# Search over biaxial strain in the (110) plane for a set volume per atom of TaC (rock salt)

The volume per atom of TaC (rock salt) should come to 10.80 Å³ (tolerance 0.01 Å³). The biaxial strain in the (110) plane is varied, and each setting is calculated with PBEsol in the unnamed code. We can set up runs at -1.5, -1, -0.5 and 0 % and at no other setting.

Run 1, at -0.5 %, yields 10.87 Å³.

Current value too high. As stretching a crystal usually gives it more volume, -1 % is the setting to try now. It gives 10.80 Å³.

That is within the tolerance of the target, so the search stops here.